### The Young's modulus of crystals that contain mercury and the choice of a crystal

Here the search runs over 9 crystals that contain mercury. The aim is a Young's modulus of 67 GPa, within 1 GPa, and each candidate is calculated separately with Stillinger-Weber in LAMMPS.

For each candidate, the mean nearest-neighbour distance is already known from previous calculations, and the table below gathers them.

| candidate | structure | mean nearest-neighbour distance (Å) |
|---|---|---|
| Zn3HgTe2Se2 | Pmm2 | 2.54 |
| Zn2HgTe2S | P3m1 | 2.56 |
| Zn3Cd4HgTe8 | C2 | 2.70 |
| Hg5TeSe2S2 | I-4m2 | 2.61 |
| Cd4HgS5 | P6_3mc | 2.53 |
| Zn5CdHg2Te8 | Pm | 2.67 |
| Zn5HgS6 | Pm | 2.36 |
| CdHg4Te4S | Cm | 2.69 |
| Zn7HgSe7S | Pm | 2.44 |

In earlier results for crystals that contain mercury, the crystals whose mean nearest-neighbour distance is larger mostly have a Young's modulus that is lower. This trend guides the choice.

First we calculate Cd4HgS5, which gives 94 GPa. Since the value is too high, the next candidate is Zn3Cd4HgTe8, with a larger mean nearest-neighbour distance of 2.70 Å. Its result is 51 GPa. A linear estimate from the last two results places the target near a mean nearest-neighbour distance of 2.64 Å. The closest candidate left is Zn5CdHg2Te8, with 2.67 Å. It yields 51 GPa. Too low. Following the rule of thumb, we choose Zn3HgTe2Se2, whose mean nearest-neighbour distance of 2.54 Å is smaller, and find 67 GPa. With this, the crystal that matches the target of 67 GPa has been found.